# A search among silver-doped crystals for a chosen substitution energy

The question was which of 9 silver-doped crystals had a substitution energy of 0.75 eV, within 0.04 eV. The substitution energy was calculated with r2SCAN in the unnamed code, one candidate at a time. The table below lists the distance to the site's neighbours of the candidates, taken from earlier calculations.

```
candidate	crystal structure	defect	mean distance to neighbours (Å)
InPd	CsCl type	Ag-doped, cell of 32 atoms	2.8925
ZnS	R3m	Ag-doped, cell of 30 atoms	2.4783
SrNi2Ge	P6_3/mmc	Ag-doped, cell of 32 atoms	2.6037
SrCu2O3	Cmmm	Ag-doped, cell of 36 atoms	2.1057
CuSbS2	Pnma	Ag-doped, cell of 32 atoms	2.4797
Cu3Pd	Cu3Au type	Ag-doped, cell of 32 atoms	2.6200
Sr2AlGa3Au4	C222	Ag-doped, cell of 30 atoms	2.6524
ZnHg2Te3	C2	Ag-doped, cell of 24 atoms	2.7212
CuAu	P4/mmm	Ag-doped, cell of 32 atoms	2.7507
```

The selection was guided by earlier results for silver-doped crystals, in which the substitution energy was mostly lower where the distance to the site's neighbours was larger. The first crystal calculated was Ag-doped Cu3Pd. Its substitution energy came out at 0.65 eV. As the value was below the target, Ag-doped CuSbS2 was calculated next, having a smaller distance to the site's neighbours, 2.4797 Å. It gave 0.93 eV. A straight line through the last two results put the target at a distance to the site's neighbours of about 2.5699 Å. Of the candidates left, Ag-doped SrNi2Ge came nearest, at 2.6037 Å, and it gave 0.74 eV. After three runs, Ag-doped SrNi2Ge was found to meet the target, with 0.74 eV.